# Finding the biaxial strain in the (100) plane that gives ZrGeO4 (I4_1/a) the wanted band gap

Let's find which biaxial strain in the (100) plane brings the band gap of ZrGeO4 (I4_1/a) to 4.301 eV, within 0.020 eV. The calculations use HLE17 in VASP. One thing to keep in mind: the structures were relaxed beforehand with a different method, HSE06. Runs exist for -1.6, -0.8, 0, +0.8 and +1.6 %. Those are the only settings we can pick from.

The first run, at 0 %, gives 4.345 eV.

We're above the target, and from one run we can't see which way to go. The next run, at -0.8 %, gives 4.356 eV.

Wrong direction. So we switch to the other side and try +1.6 %, which gives 4.177 eV.

The runs at 0 % and +1.6 % lie on either side of the target. A setting in between, +0.8 %, gives 4.262 eV.

Here we run out of settings. The target, 4.301 eV, falls between the results for 0 % and +0.8 %, which sit next to each other in the list, yet both miss the tolerance. The nearest is +0.8 % with 4.262 eV, and a linear estimate between them puts the target at roughly +0.42 %.